For MnCdTeSe (Cm), we vary the strain along [100] under uniaxial stress until the uniaxial stress matches 0.288 GPa within 0.050 GPa. All runs use PBEsol in the unnamed code. The available settings are limited to -1.5, -0.75, +0.75 and +1.5 %.

A first run at −1.5 % gives a value of −0.510 GPa. We know that more stretching needs more tensile stress. As the present value is too low, the search continues with −0.75 % and obtains −0.255 GPa.

The last two runs define a straight line that meets the target at about +0.85 %. We therefore calculate at +0.75 %, the nearest option, which gives 0.261 GPa. This lies within the tolerance of the target, and the search ends here.